**Screening crystals of space group R3m for a target maximum zone-centre phonon frequency without LO shift**

Among 13 crystals of space group R3m, we look for a maximum zone-centre phonon frequency without LO shift of 306 cm⁻¹. Anything within 10 cm⁻¹ will do. The maximum zone-centre phonon frequency without LO shift comes from MACE-MPA-0 calculations in MACE, done for one candidate after another.

Earlier calculations give the volume per atom of each candidate. They are listed below.

```
candidate   volume per atom (Å³)
TiTaSiC                   13.530
Co3Ag3Sn2                 16.402
InAgSO                    16.890
Al4GaBiAs4                24.846
ZnGaAuO4                  12.294
Mg3GaAu3Sb                20.892
KAgIBr                    33.758
InBAsN                    15.443
YAsO3                     17.952
Zn5Te2SeS2                24.706
Zn4PbSeS4                 23.445
ZnCdSe2                   26.848
BaHfS2                    30.754
```

Here a rule from crystals of space group R3m helps. As the volume per atom goes up, the maximum zone-centre phonon frequency without LO shift mostly goes down in these crystals. We choose accordingly.

Our first calculation is for Zn5Te2SeS2. It gives 291 cm⁻¹.

With the result below the target, the search moved to Zn4PbSeS4, whose volume per atom is smaller at 23.445 Å³, and obtained 312 cm⁻¹.

That is our crystal. In total we made two runs.